The biaxial strain in the (001) plane giving HfTa2Nb2N5 (I4mm) a density of 11.843 g/cm³ (within 0.020 g/cm³) is sought. Each run uses PBE in the unnamed code. Runs are available only at -0.75, 0, +0.75 and +1.5 %.

The first calculation, at 0 %, gives 11.975 g/cm³. Value so far is too high. Since stretching a crystal usually lowers its density, the next setting is +0.75 %, which gives 11.844 g/cm³. This is within the tolerance around the target of 11.843 g/cm³, so the search ends here after two runs.